The task is to find, among 9 crystals of space group R3m, one with a band gap within 0.1 eV of 0.5 eV. Each candidate requires a separate HSE06+D3(BJ) calculation in VASP 6.6.1. Crystal structures were relaxed beforehand with r2SCAN.

Known mean atomic mass of the candidates:

| candidate | mean atomic mass (u) |
|---|---|
| Al7As6P | 47.81 |
| AlIn4As3P2 | 77.30 |
| Al2GaIn2P5 | 50.82 |
| Al3In2As3P2 | 59.73 |
| Ga3In2As4P | 76.95 |
| InGaZnO4 | 44.85 |
| Ga3In2As5 | 81.34 |
| Ga3In2P5 | 59.37 |
| CdHgSeS | 106.01 |

The choice is guided by earlier results for crystals of space group R3m, in which a higher mean atomic mass was mostly accompanied by a smaller band gap. Starting with Ga3In2P5, the calculated band gap is 1.7 eV. The result exceeds the target. The next candidate has a higher mean atomic mass: AlIn4As3P2 (77.30 u), giving 0.9 eV. A linear estimate gives about 86.27 u for the mean atomic mass required. Among the candidates not yet calculated, Ga3In2As5 is closest at 81.34 u. Its result is 0.6 eV. This is the crystal sought. The search is complete after three runs.